The question is at which thickness of a film with (10-10) faces the band gap of MgTe (NiAs type) comes to 1.27 eV, within 0.02 eV. It was answered by calculations with AM05 using SIESTA 5.4.2. Results can be obtained at 7.3, 11, 14.7 and 18.3 Å, and at no other settings.

A first run was made at 7.3 Å and gave 1.57 eV. With the first run placed at the end of the range and its value found to be too high, the settings on one side were excluded. The calculation at 14.7 Å followed and gave 1.27 eV. This result is within the tolerance, so the search was concluded.